Finding the strain along [100] under uniaxial stress that gives ScNbH2 (Pmmm) the volume per atom we want

For ScNbH2 (Pmmm), we look for the strain along [100] under uniaxial stress that brings the volume per atom to 11.797 Å³, within 0.008 Å³. Each run uses r2SCAN in VASP. We can only run calculations at 0, +0.8, +1.6 and +2.4 %, so those are the settings we have to work with.

Our first try is at 0 %, and it comes out at 11.681 Å³. Right now we are too low. Here the physics helps: stretching a crystal usually gives it more volume. That points us to +0.8 %, which gives 11.737 Å³. The linear estimate from the last two runs puts the target at about +1.66 %. So we go to +1.6 %, the nearest setting we have, which gives 11.792 Å³. We are within the tolerance now, so we can stop. In total it takes three runs.